Using PBE in GPAW 26.7.0, we calculate the effective hole mass of 14 crystals of three elements one by one until one reaches 0.786 mₑ within 0.090 mₑ.

Known band gap of the candidates, from earlier calculations:

| candidate | structure | band gap (eV) |
|---|---|---|
| Zn4TeSe3 | P-43m | 1.0 |
| TiSi2C3 | P3m1 | 0.9 |
| Li8HfO6 | R-3 | 5.3 |
| SrMgF4 | P4/mmm | 5.7 |
| Al5GaAs6 | Pmm2 | 1.4 |
| SiGe3O8 | P3 | 3.3 |
| YNbO4 | I4_1md | 2.8 |
| CsAu3S2 | P-3m1 | 2.4 |
| K2Sn2O3 | R-3m | 1.2 |
| In2CdS4 | spinel | 1.1 |
| Hf5SnN8 | R-3m | 1.5 |
| GaAl3As4 | P-43m | 1.0 |
| HfTi3O8 | Immm | 2.0 |
| K3SbS4 | Cmc2_1 | 2.1 |

In earlier results for crystals of three elements, the effective hole mass is mostly larger where the band gap is larger. This is used to pick candidates.

Starting with HfTi3O8, we obtain an effective hole mass of 2.524 mₑ. Above target. The next candidate, TiSi2C3, has a smaller band gap of 0.9 eV and gives 0.792 mₑ. This is the crystal that was looked for, and the search ends.